For HfTi3O8 (C222), I searched for the pressure that gives a lattice parameter b of 9.2431 Å, within 0.0300 Å. The runs used PET-MAD-S 1.6 in UPET. The settings available to me are 0, 4, 8, 12 and 16 GPa, and nothing in between.

At 0 GPa, the first result is 9.8017 Å. Right now the value is too high. Since pressure usually shortens the lattice parameters, I moved to 8 GPa. The value there is 9.5113 Å.

A straight line through the last two runs reaches the target at about 15.4 GPa. The nearest available setting is 16 GPa, which gives 9.2266 Å. This one is within the tolerance. The search is finished.